For GaBAs2 (P-4m2), I searched for the biaxial strain in the (001) plane that gives an in-plane stress of −1.7 GPa, within 0.3 GPa. The runs used PBE in VASP 6.6.1. The runs are limited to -2, -1, +1 and +2 %.

Starting at +1 %, I got 1.6 GPa. The current value is too high. The relevant fact here is that more stretching needs more tensile stress. Following it, the next setting is −2 %. That run gives −3.7 GPa. From the last two runs, a linear estimate gives about −0.9 %. The closest available choice is −1 %. The result there is −1.8 GPa. That is close enough to the target of −1.7 GPa, and I stopped there.